For NbMoSiC (R3m), the aim was to find the biaxial strain in the (11-20) plane at which the density of states near the Fermi level reaches 0.697 states/eV per atom, to within 0.007 states/eV per atom. The calculations were made with r2SCAN in GPAW 26.7.0. As it stands, we can compute results at -3.6, -2.4, -1.2 and 0 % and at no other settings.

The calculation at 0 %, the first of the series, gave 0.828 states/eV per atom. With the extreme setting of the first run giving too high a result, every remaining candidate lay on a single side of it. Of these, −1.2 % was tried next, and the calculation returned 0.794 states/eV per atom. A linear estimate from the last two runs places the target at about −4.6 %. I ran the nearest available setting, −3.6 %, and obtained 0.698 states/eV per atom. With this result the target is met within the tolerance, after three runs.